Target: an effective electron mass of 2.54 mₑ, within 0.09 mₑ. Candidates: 9 crystals with the half-Heusler structure. I calculate them one by one with PBEsol, in FLEUR. The geometries come from an earlier PBE relaxation.

Each candidate's band gap, taken from earlier calculations, is shown below.

```
candidate  band gap (eV)
HfNiSi              0.70
HfPtGe              1.06
ZrSO                1.10
KNaO                1.63
ZrCoAs              1.20
ZrCoP               1.28
HfPtSi              1.26
ZrPtGe              1.19
HgHF                0.62
```

Among crystals with the half-Heusler structure, a larger band gap has mostly gone with a larger effective electron mass in earlier results. This guides my choice.

I start with HfNiSi. Its effective electron mass comes out at 0.63 mₑ. That is below the target. Next is ZrCoP, with a larger band gap of 1.28 eV. Result: 2.55 mₑ. So this is the one, and I stop here.